**The biaxial strain in the (0001) plane needed for a target band gap in SiO2 (P3_221)**

This search looks for the biaxial strain in the (0001) plane at which the band gap of SiO2 (P3_221) hits 5.727 eV to within 0.008 eV, using WC as implemented in GPAW 26.7.0. The setup allows runs at -1, 0, +1 and +2 % and at nothing in between.

A first calculation at +2 % yields 5.636 eV. Because the first run already used an extreme setting and its value was too low, the search can only move in one direction. We tried +1 % next, which gives 5.674 eV.

The linear estimate from the two latest results is about -0.4 %. At 0 %, the nearest available setting, the result is 5.712 eV. Right direction, too small a step. So we continue to -1 % and get 5.752 eV. Between the neighbouring settings -1 % and 0 % the result passes through 5.727 eV, but neither run lands within the tolerance. The nearest is 0 % with 5.712 eV. A straight line between the two results puts the crossing at about -0.4 %. No setting is found.